### Searching crystals that contain sulfur for a wanted density

This entry searches 12 crystals that contain sulfur for one with a density of 5.848 g/cm³, allowing 0.100 g/cm³. I calculate candidates in turn with PW91, using SIESTA.

The following table gives the known mean atomic mass for every candidate.

```
candidate         mean atomic mass (u)
Mg3Hg2SeS4 (R3m)                    68
Mg3SeS2 (P3m1)                      36
Hg5SeS4 (R3m)                      121
MgS (P6_3mc)                        28
ZnCdSeS (P3m1)                      72
Cd3SeS2 (P3m1)                      80
CdHgS2 (Pmn2_1)                     94
ZnCdHg2S4 (Pm)                      88
TaSnS4 (Cmmm)                       71
CrAgS2 (R3m)                        56
Zn8SeS7 (P3m1)                      52
Cr3S4 (C2/m)                        41
```

For crystals that contain sulfur, earlier results suggest that a higher mean atomic mass mostly goes with a higher density, and the choice of candidates follows this.

Mg3SeS2 is calculated first and gives 2.408 g/cm³. The result is below the target. I turn to a crystal with a higher mean atomic mass, CdHgS2 (94 u), which gives 5.881 g/cm³. This is the crystal that was looked for, so the search ends here.